Setting the energy above the undeformed crystal of ScAl3 (Cu3Au type) through the isotropic strain

For ScAl3 (Cu3Au type), I look for the isotropic strain at which the energy above the undeformed crystal comes to 27 meV/atom, within 2 meV/atom, using LDA in the unnamed code. Keep in mind that the setup allows -3, -2.4, -1.8, -1.2 and −0.6 % and nothing else.

I start at −1.8 % and get 15 meV/atom. So far the value comes out too low. I choose −3 % next because the energy rises as the crystal is deformed further, and it gives 44 meV/atom. The target sits between what −3 % and −1.8 % give. I run −2.4 %, between them, which gives 27 meV/atom. It falls within the tolerance, which ends the search after three runs.